At which strain along [111] under uniaxial stress does the minimum direct gap of GeC (zinc blende) reach 4.10 eV, within 0.03 eV? Calculations with HSE06+D3(BJ)-ATM in the unnamed plane-wave code answer this. A prior relaxation with PBE fixes the crystal structures used here. Each candidate setting must come from this list: 0, +1.2, +2.4 and +3.6 %.

A first calculation at 0 % yields 4.26 eV. The search starts at an extreme setting, and the value there is too high. That leaves only one direction to go. Setting +2.4 % comes next and yields 3.92 eV. Drawing a straight line through the two latest points puts the target near +1.1 %. At +1.2 %, the nearest setting we can use, the value is 4.11 eV. This result lies close enough to the target of 4.10 eV, and the search ends after three runs.